### Search over biaxial strain in the (110) plane for the target density of LiCl (rock salt)

Runs with r2SCAN in VASP 6.6.1 determine at which biaxial strain in the (110) plane the density of LiCl (rock salt) equals 2.040 g/cm³, within 0.009 g/cm³. Our setup supports runs at -3, -1.5, 0, +1.5 and +3 % only.

Starting at 0 %, the calculation gives 2.134 g/cm³. Because stretching a crystal usually lowers its density, a result that is too high points to +3 % as the next setting. That run gives 2.042 g/cm³. The target of 2.040 g/cm³ is met within the tolerance, so no further run is needed.